**Finding the pressure that gives TiRu (CsCl type) the wanted product of resistivity and mean free path**

We want the pressure at which TiRu (CsCl type) has a product of resistivity and mean free path of 14.7 ×10⁻¹⁶ Ω m², to within 0.1 ×10⁻¹⁶ Ω m². To find it we run PBE in VASP 6.6.1 at several settings. Calculations can be done at 0, 1.5, 3 and 4.5 GPa, and at no other setting.

We start at 1.5 GPa and get 15.1 ×10⁻¹⁶ Ω m².

That is too high, and a single run does not tell us which way to go, so we make a second run at 4.5 GPa. It gives 14.7 ×10⁻¹⁶ Ω m².

The run at 4.5 GPa gives 14.7 ×10⁻¹⁶ Ω m², within tolerance. We needed two runs to get there.